Which strain along [001] under uniaxial stress gives Si2GeSnO8 (Pm) the mean nearest-neighbour distance we want?

The task is to find the strain along [001] under uniaxial stress at which Si2GeSnO8 (Pm) has a mean nearest-neighbour distance of 1.8443 Å, within 0.0006 Å, using PBEsol calculations in GPAW. The calculations can only be run at a fixed set of settings: 0, +0.8, +1.6 and +2.4 %.

To begin with, a calculation at 0 % yields 1.8398 Å. It is well established that stretching a crystal usually moves its atoms apart. Given that the current value is too low, +1.6 % is the natural next choice, and it yields 1.8455 Å. The runs at 0 % and +1.6 % enclose the target, so the search moves to +0.8 %, between them, where the value is 1.8426 Å. The two neighbouring settings +0.8 % and +1.6 % straddle the target of 1.8443 Å, but neither result is close enough to count. The smaller miss belongs to +1.6 %, with 1.8455 Å. Joining the two results with a straight line puts the target at about +1.27 %.